## Selecting from crystals of space group Cm by bulk modulus

Which of 11 crystals of space group Cm has a bulk modulus of 92.8 GPa, within 0.9 GPa? The bulk modulus is calculated for one candidate at a time with GFN1-xTB in tblite.

Known values of mean nearest-neighbour distance, from earlier calculations, are collected in the table below for all candidates.

```
candidate,mean nearest-neighbour distance (Å)
Al4Ga4As3P5,2.4019
SiGe11,2.4983
Si2Sn,2.4472
Al3Ga4As7,2.4443
Al4Ga2AsP5,2.4019
In4AsP3,2.5859
YGa4InN6,1.9734
In5As4P,2.6105
TaSi3Ge3C,2.1366
Si4Ge7Sn,2.4603
Al2Ga2InAs4P,2.4154
```

Among crystals of space group Cm, a larger mean nearest-neighbour distance has mostly gone with a lower bulk modulus in earlier results, and the search uses this as a guide.

Starting with In5As4P, the calculation gives 55.2 GPa. For YGa4InN6, chosen for its smaller mean nearest-neighbour distance of 1.9734 Å after a result that was too low, the calculation gives 92.5 GPa. The target of 92.8 GPa is met within the tolerance by this crystal, and no further candidates are needed.